This memo records a search for the biaxial strain in the (0001) plane at which WS2 (P6_3/mmc) reaches a volume per atom of 17.991 Å³, give or take 0.040 Å³. All runs use vdW-DF3-opt2 in Quantum ESPRESSO. My runs are limited to -0.75, 0, +0.75 and +1.5 %.

The first run, at -0.75 %, gives 17.652 Å³. The value so far is too low. Since stretching a crystal usually gives it more volume, I moved to 0 %, which gave 17.862 Å³.

A linear estimate from the last two points puts the target near +0.46 %. I ran the closest setting, +0.75 %, and got 18.075 Å³. I found no setting that works. 0 % and +0.75 % are adjacent settings whose results bracket 17.991 Å³, yet both miss it by more than the tolerance. The nearer one is +0.75 %, at 18.075 Å³. Linear interpolation puts the target at roughly +0.45 %.

I list the runs here in the sequence in which I carried them out.

```json
[
  {"strain (%)": -0.75, "volume per atom (Å³)": 17.652},
  {"strain (%)": 0, "volume per atom (Å³)": 17.862},
  {"strain (%)": 0.75, "volume per atom (Å³)": 18.075}
]
```